A target effective electron mass among crystals that contain germanium

This entry looks for an effective electron mass of 0.185 mₑ, to within 0.010 mₑ, among 12 crystals that contain germanium, calculating one candidate at a time with MS2 in VASP. Band gaps for each candidate, from earlier calculations:

```
candidate         structure  band gap (eV)
Cs2PtGe2              P-3m1          0.346
CsGeCl3    cubic perovskite          1.005
Si3Ge5Sn2             I-4m2          0.424
SiGe2SnO8              C2/m          2.188
MgGeN2                 P3m1          0.328
ZrGeO4               Pmn2_1          2.231
SiGeO4                 Cmmm          3.389
HfGeO4                 Cmmm          1.893
HfGeO4             I4_1/amd          4.737
Ge3SnO8                Immm          1.438
GeSnO4                 Cmmm          1.299
HfGeO4                I-4m2          3.249
```

Within crystals that contain germanium, earlier results mostly pair a larger band gap with a larger effective electron mass. The selection follows this.

A first calculation on Ge3SnO8 returns 0.201 mₑ.

Above target, so the next pick is GeSnO4, whose band gap, 1.299 eV, is smaller. Result: 0.190 mₑ.

Found it. This crystal meets the tolerance after two runs.